This part of the work searches over strain along [0001] under uniaxial stress for Li2TaNbO6 (R3) until its uniaxial stress matches 2.4 GPa to within 0.3 GPa, using PET-OMat-S+D3(BJ) calculations in UPET 0.3.1. Runs are only possible at -1.6, -0.8, +0.8 and +1.6 %.

First up is the run at +0.8 %, which gives 1.6 GPa. Our current value is too low, and more stretching needs more tensile stress. That tells us which side to search, so the next setting was +1.6 %, giving 3.3 GPa. We have run out of settings to try. +0.8 % and +1.6 % sit next to each other and their results straddle 2.4 GPa, but neither is close enough. The better of the two is +0.8 %, giving 1.6 GPa. A linear estimate places the target near +1.18 %.